Target: longitudinal speed of sound of 4.7 km/s ± 0.1 km/s among 12 crystals of three elements. Candidates are calculated one by one with PET-OMat-S in UPET 0.3.1. From earlier calculations, the mean nearest-neighbour distance of each candidate is known:

```
candidate              mean nearest-neighbour distance (Å)
CsBe4P3 (P4/mmm)                                     2.368
Co3Pd2Pt2 (I4/mmm)                                   2.583
YIn2Ru3 (P6/mmm)                                     2.800
TaNbN (P3m1)                                         2.183
Ga3As2N (I-4m2)                                      2.274
Hf3Ta5N8 (Pmm2)                                      2.217
Pd4Pt2Ge3 (Amm2)                                     2.536
MgAuSb (half-Heusler)                                2.826
Co5AuSn6 (P-3m1)                                     2.563
Y2AgGe2 (P4/mbm)                                     2.762
Mn2TeS (Cm)                                          2.515
Si2PbN4 (I-42d)                                      1.813
```

For crystals of three elements, earlier results link mean nearest-neighbour distance and longitudinal speed of sound: where the mean nearest-neighbour distance is larger, the longitudinal speed of sound is mostly lower. This sets the order of the search.

1. The search starts at TaNbN, which gives a longitudinal speed of sound of 5.5 km/s.
2. The result is too high. Moving to a larger mean nearest-neighbour distance, CsBe4P3 at 2.368 Å gives 5.7 km/s.
3. The rule of thumb fails for CsBe4P3: its result moved away from the target. So mean nearest-neighbour distance is not the only factor. The search goes on. To bring the value down, Co3Pd2Pt2 is chosen for its larger mean nearest-neighbour distance (2.583 Å). Result: 4.6 km/s.

This crystal meets the target within the tolerance. The search stops here.